This search covers 12 films that contain magnesium. It seeks an ionisation energy of 5.4 eV (tolerance 0.1 eV) and calculates it with r2SCAN in VASP 6.6.1 for one candidate at a time. The table lists the band gap of every candidate, taken from earlier calculations.

```
candidate,crystal structure,film,band gap (eV)
MgO(001),rock salt,8.4 Å,4.24
Mg3SnPb2Se6(010),C2/m,12.4 Å,1.16
MgCdHg3S5(100),Imm2,8.3 Å,1.44
MgZn2CdS4(010),Cm,9.8 Å,2.95
MgSiAs2(110),I-42d,10.5 Å,1.17
MgGeP2(010),Pna2_1,4.1 Å,1.80
Mg3HgSe2S2(11-20),P3m1,8.3 Å,2.45
NaMgSb(001),P4/nmm,7.6 Å,1.77
Mg4Se3S(11-20),P-6m2,8.9 Å,2.90
MgS(11-20),wurtzite,14.1 Å,4.12
MgV2O6(010),C2/m,3.5 Å,2.88
KMgBi(100),P4/nmm,4.9 Å,1.08
```

Earlier results show a pattern for films that contain magnesium. Those with a larger band gap mostly also have a higher ionisation energy, which guides the next pick.

Calculated first, MgGeP2(010) has an ionisation energy of 6.0 eV. The result exceeds the target, so the search moves to a smaller band gap: MgCdHg3S5(100) (1.44 eV) yields 6.0 eV. Too high. Next comes Mg3SnPb2Se6(010), with a smaller band gap of 1.16 eV, giving 4.4 eV. On a straight line through the last two points, the target lies near a band gap of 1.33 eV. MgSiAs2(110) (1.17 eV) is nearest and yields 5.4 eV. This crystal is the one looked for, found after four runs.